Goal: a density of 12.05 g/cm³ for Cu2AgPt (P2/m), within 0.02 g/cm³, by adjusting the biaxial strain in the (001) plane. All runs use SevenNet-0 in SevenNet. Only the following settings can be used for a run: -1, 0, +1 and +2 %.

The first run, at 0 %, gives 12.30 g/cm³. The value so far is too high. Since stretching a crystal usually lowers its density, I moved to +1 %, which gave 12.17 g/cm³. A straight line through the last two runs reaches the target at about +1.9 %. The nearest available setting is +2 %, which gives 12.04 g/cm³. The search is complete after three runs, as the result falls within the tolerance.

For reference, here are all the runs from this workflow in the order in which they were carried out.

<table>
<tr><th>strain (%)</th><th>density (g/cm³)</th></tr>
<tr><td>0</td><td>12.30</td></tr>
<tr><td>1</td><td>12.17</td></tr>
<tr><td>2</td><td>12.04</td></tr>
</table>